The target was a minimum direct gap of 1.8 eV, within 0.1 eV. The candidates were 10 crystals with the zinc-blende structure. I calculated one at a time, with HSE06+SOC in the unnamed plane-wave code. I didn't relax the structures with the method used here. They had been relaxed with PBE beforehand. The mean atomic mass is already known for every candidate. Here it is:

\begin{tabular}{lr}
\hline
candidate & mean atomic mass (u) \\
\hline
AlAs & 51 \\
AlP & 29 \\
ZnTe & 96 \\
SiGe & 50 \\
TiGe & 60 \\
ZnSe & 72 \\
ZnO & 41 \\
ZnS & 49 \\
AlSb & 74 \\
AlN & 20 \\
\hline
\end{tabular}

The choice follows a trend seen for crystals with the zinc-blende structure: where the mean atomic mass is higher, the minimum direct gap is mostly smaller.

First up was AlN. The result was 5.3 eV. The result was above the target. So I went to a higher mean atomic mass and chose AlSb (74 u). That gave 1.8 eV. That matches 1.8 eV within the tolerance. This is the one. It took two runs.